# Screening crystals that contain indium for a target transverse speed of sound

In this protocol the transverse speed of sound of 13 crystals that contain indium is calculated one crystal after the other with LDA in CP2K 2026.2 until one of them reaches 2.524 km/s within 0.070 km/s. The starting point is the volume per atom of the candidates, taken from earlier calculations and given in the following table.

| candidate | structure | volume per atom (Å³) |
|---|---|---|
| In4SeS3 | Pm-3m | 22.0 |
| AlGaIn2Bi2As2 | Pmm2 | 29.0 |
| InCuSeS | Cc | 21.9 |
| GaIn2Sb3 | I-4m2 | 31.7 |
| InN | rock salt | 12.4 |
| In2AsP | I-42d | 26.2 |
| GaInBi2 | P-4m2 | 33.5 |
| AlGaInN3 | P3m1 | 12.2 |
| In3AsP2 | Imm2 | 25.8 |
| In2CuAsSe2 | I-4m2 | 25.0 |
| GaInS3 | R32 | 19.6 |
| InCuSe2 | I-42d | 23.6 |
| GaInP2 | P3m1 | 22.3 |

Since earlier results for crystals that contain indium show a lower transverse speed of sound mostly accompanying a larger volume per atom, this relation serves as a guide in the search.

1. As the first candidate we take In2CuAsSe2. Its transverse speed of sound comes out at 2.065 km/s.
2. Since the result lies below the target, we turn to a crystal with a smaller volume per atom, namely GaInS3 at 19.6 Å³. It gives 2.482 km/s.

Since the value falls inside the tolerance, the search ends here with this crystal as the one sought.